**The volume per atom of HfS3 (P2_1/m) as a function of biaxial strain in the (001) plane**

Calculations with LDA in GPAW 26.7.0 serve to find the biaxial strain in the (001) plane that brings the volume per atom of HfS3 (P2_1/m) to 19.786 Å³, to within 0.080 Å³. Calculations are available only at 0, +1.5, +3 and +4.5 %, so the answer must be chosen from these settings.

Starting at 0 % gives 19.136 Å³.

The value so far is too low. Since stretching a crystal usually gives it more volume, the next run uses +3 %, which gives 19.931 Å³.

Between 0 % and +3 % the value passes the target, so the search continues at +1.5 %, which gives 19.539 Å³.

Between the neighbouring settings +1.5 % and +3 % the result crosses 19.786 Å³, but no available setting lands within the tolerance. The closest is +3 %, at 19.931 Å³. A linear estimate puts the crossing at about +2.4 %.